Identification of a crystal of prescribed density among crystals that contain aluminium

The task is to find, among 16 crystals that contain aluminium, one whose density equals 5.359 g/cm³ within 0.100 g/cm³. Each candidate is calculated in turn with the unnamed code at the PBE level. For each candidate, the mean atomic mass is available in advance, as shown below.

| candidate | structure | mean atomic mass (u) |
|---|---|---|
| Al5Cu | P-6m2 | 33.08 |
| LaAl2N3 | P4mm | 39.15 |
| Al3Co2Ni | P-3m1 | 42.92 |
| VAl4N5 | P-1 | 22.89 |
| Mg3Al3Pd2 | Pm-3m | 45.84 |
| Al3B2P5 | I-4m2 | 25.74 |
| Al4Pt | F-43m | 60.60 |
| AlCu5 | P6/mmm | 57.45 |
| Al3Ga2As5 | P1 | 59.50 |
| AlP2 | I4/mmm | 29.64 |
| AlAs3 | Cu3Au type | 62.94 |
| Al3BSb2 | Imm2 | 55.88 |
| Sc2AlP3 | P-4m2 | 34.97 |
| Y3AlN4 | Pm-3m | 43.72 |
| Al2Si | P4_2/mmc | 27.35 |
| Al5As | P4/mmm | 34.97 |

Earlier results for crystals that contain aluminium show that a higher mean atomic mass mostly goes with a higher density. This is used to guide the choice of candidates.

The search is begun with Al3B2P5, for which 2.520 g/cm³ is obtained. The value falls short of the target. Next, AlCu5 is chosen for its higher mean atomic mass (57.45 u), and 4.409 g/cm³ is obtained. As the value lies below the target, AlAs3 is selected, having a higher mean atomic mass of 62.94 u. It gives 5.508 g/cm³. A straight line through the last two results puts the target at a mean atomic mass of about 62.20 u. Of the remaining candidates, Al4Pt comes nearest (60.60 u) and gives 5.330 g/cm³. This crystal is accordingly taken as the one that was looked for, and no further crystals are examined.